## Finding the pressure that gives Re2W2TeSe3S4 (Pm) a chosen density

At what pressure does the density of Re2W2TeSe3S4 (Pm) reach 9.312 g/cm³, within 0.020 g/cm³? Calculations with PBE+D3(BJ) in VASP 6.6.1 answer this. The choice of setting is limited to 0, 0.5, 1, 1.5 and 2 GPa.

At 0 GPa, the result is 8.999 g/cm³. Current value: too low. Because pressure raises the density, we move to 1 GPa. Result: 9.167 g/cm³.

A straight line through the last two runs reaches the target near 1.86 GPa. The nearest available setting is 2 GPa, which gives 9.315 g/cm³. The target is 9.312 g/cm³, and this result lies within the tolerance. We stop here.